We are looking for a crystal with a maximum zone-centre phonon frequency without LO shift of 608.8 cm⁻¹, within 30.0 cm⁻¹, among 11 crystals of three elements. The maximum zone-centre phonon frequency without LO shift of each candidate is calculated with PET-OMAD-S in UPET 0.3.1, one by one. Previous calculations provide a starting point: the mean nearest-neighbour distance of each candidate, shown here.

```json
[
  {"candidate": "HfTa3Si4", "structure": "Pmmm", "mean nearest-neighbour distance (Å)": 2.5922},
  {"candidate": "HfSiO4", "structure": "I4_1/amd", "mean nearest-neighbour distance (Å)": 1.7107},
  {"candidate": "AlGaRu2", "structure": "P4/mmm", "mean nearest-neighbour distance (Å)": 2.5806},
  {"candidate": "GaCu6Si", "structure": "Pmm2", "mean nearest-neighbour distance (Å)": 2.5219},
  {"candidate": "NbSbSe4", "structure": "Cmmm", "mean nearest-neighbour distance (Å)": 2.5929},
  {"candidate": "Rb2PdC2", "structure": "P-3m1", "mean nearest-neighbour distance (Å)": 2.1513},
  {"candidate": "Re3MoO12", "structure": "P4/mmm", "mean nearest-neighbour distance (Å)": 1.8676},
  {"candidate": "AlInSe3", "structure": "R-3", "mean nearest-neighbour distance (Å)": 2.5681},
  {"candidate": "Y3Sn6N11", "structure": "P4bm", "mean nearest-neighbour distance (Å)": 2.0835},
  {"candidate": "CaRu4Sn6", "structure": "I-42m", "mean nearest-neighbour distance (Å)": 2.6479},
  {"candidate": "BiSbO4", "structure": "I4_1/a", "mean nearest-neighbour distance (Å)": 2.0000}
]
```

Past results for crystals of three elements point the way, since a larger mean nearest-neighbour distance in these crystals has mostly come with a lower maximum zone-centre phonon frequency without LO shift. We start with CaRu4Sn6, which comes out at 272.1 cm⁻¹. The value lies below the target. A crystal with a smaller mean nearest-neighbour distance should help, so GaCu6Si (2.5219 Å) is next, giving 282.7 cm⁻¹. The result is below the target, so we turn to a crystal with a smaller mean nearest-neighbour distance, namely Rb2PdC2 (2.1513 Å), which gives 1812.2 cm⁻¹. So the search closes without a find. To reach the target of 608.8 cm⁻¹, the guiding rule and the numbers gathered so far call for a mean nearest-neighbour distance between 2.1513 Å and 2.5219 Å. None of the candidates left to try sits there, and the nearest value we saw was 282.7 cm⁻¹, for GaCu6Si.